Finding a crystal with a chosen degree of spin polarisation near the Fermi level among crystals that contain copper

Our task is to find, among 13 crystals that contain copper, a crystal with a degree of spin polarisation near the Fermi level of 50 %, within 3 %. Each candidate gets its own PBEsol calculation in GPAW. The table below collects the mean nearest-neighbour distance of each candidate, as earlier calculations give it.

| candidate | structure | mean nearest-neighbour distance (Å) |
|---|---|---|
| MnAlCu2 | Heusler | 2.54 |
| V2Cu3Ir3 | P-4m2 | 2.59 |
| NbVCo3Cu3 | P-4m2 | 2.52 |
| NiCuCl4 | Cmmm | 2.31 |
| ZnFeCuMo | P4mm | 2.56 |
| LaCeCu4 | F-43m | 2.77 |
| AlCoNiCu | P4mm | 2.44 |
| Co3Cu2 | C2/m | 2.44 |
| FeCo2Cu | P4/mmm | 2.48 |
| AlCoCuIr | P3m1 | 2.50 |
| Co2CuAg | Cm | 2.47 |
| NiCu | P2/m | 2.46 |
| Al2Ni2Cu3Pt3 | Pm | 2.54 |

We lean on a trend from earlier results. In crystals that contain copper, the ones with a larger mean nearest-neighbour distance mostly show a lower degree of spin polarisation near the Fermi level, and that tells us where to look. We start with Co3Cu2, and its degree of spin polarisation near the Fermi level comes out at 68 %. Too high. We move to a larger mean nearest-neighbour distance and take NbVCo3Cu3, whose mean nearest-neighbour distance is 2.52 Å. It gives 31 %. The linear estimate from our last two results points to a mean nearest-neighbour distance of about 2.48 Å. We take FeCo2Cu, nearest at 2.48 Å, and get 50 %. This crystal fits 50 %, and the search ends here after three runs.